The aim is to find the number of layers at which the minimum direct gap of PbO (P4/nmm) equals 2.15 eV to within 0.03 eV. Calculations were performed with LDA in Quantum ESPRESSO 7.5. All crystal structures were relaxed beforehand with rev-vdW-DF2. Calculations are available only at 1, 2, 3 and 5 layers.

At 1 layer, the first calculation yields 2.57 eV. A value that is too high at the very end of the range leaves only the settings on one side to be tried, and the search accordingly moved to 2 layers, where the result was 2.13 eV. This is within the tolerance, and the search ends after two runs.